# The strain along [010] under uniaxial stress at which ZrHf3O8 (Pmm2) reaches a chosen density

Using PBE in VASP, we calculate the density of ZrHf3O8 (Pmm2) at several values of the strain along [010] under uniaxial stress until it reaches 9.21 g/cm³, within 0.01 g/cm³. Calculations are available only at 0, +1, +2 and +3 %, so the answer has to be chosen from among these settings.

A first calculation at 0 % yields 9.24 g/cm³. As the value we have is too high, we use the fact that stretching a crystal usually lowers its density to decide where to go next. This points to +2 %, for which the calculation gives 9.18 g/cm³. Taking the last two runs as points on a straight line puts the target at roughly +1.0 %. Running at +1 %, as near to that as the settings allow, gives 9.21 g/cm³. That is close enough to the target, and the search is complete after three runs.

The following table gathers the runs from the steps above, kept in the sequence in which they were made.

```json
[
  {"strain (%)": 0, "density (g/cm³)": 9.24},
  {"strain (%)": 2, "density (g/cm³)": 9.18},
  {"strain (%)": 1, "density (g/cm³)": 9.21}
]
```